## Finding the biaxial strain in the (0001) plane that sets the density of LuYSe2F2 (R-3m)

The aim is to find the biaxial strain in the (0001) plane at which LuYSe2F2 (R-3m) has a density of 6.44 g/cm³ within 0.02 g/cm³, using r2SCAN+D3(BJ) calculations in the unnamed code. Runs are available only at -1.6, -0.8, 0, +0.8 and +1.6 %.

At +1.6 %, the starting point, the result is 6.12 g/cm³.

The result so far is too low. Since stretching a crystal usually lowers its density, the next run uses +0.8 %, which gives 6.19 g/cm³.

From the last two runs, a straight line places the target at roughly -2.06 %, so the nearest available setting, -1.6 %, is run next and gives 6.43 g/cm³.

This meets the target of 6.44 g/cm³ within the allowed deviation. No further runs are needed.